The question considered is which of 8 crystals that contain silicon reaches a volume per atom of 25.0 Å³, with a tolerance of 0.6 Å³. The volume per atom is computed candidate by candidate, with PBE in VASP. Listed below is the mean atomic mass of each candidate, which is known beforehand.

```
candidate	structure	mean atomic mass (u)
SiC	P4_2/mnm	20.0
Si3B4	Pm-3m	18.2
WSiB4	P6/mmm	42.5
Si2Sn	P6_3/mmc	58.3
TaSi2	cubic Laves	79.0
PdW2Si5	C2/m	76.8
Si3Bi2TeSe2	Cm	98.5
RbZr2Si3	Pmm2	58.7
```

For crystals that contain silicon, earlier results indicate that mean atomic mass and volume per atom mostly rise together. Candidates with a higher mean atomic mass are therefore expected to have a larger volume per atom.

The search starts with Si3B4, which gives 10.2 Å³. Too low, so the search moves to a higher mean atomic mass. TaSi2, with 79.0 u, gives 14.0 Å³. Since the result is below target, Si3Bi2TeSe2 is chosen for its higher mean atomic mass of 98.5 u. It gives 25.3 Å³. The result is close enough to 25.0 Å³, so this is the crystal that was looked for. The search took three runs.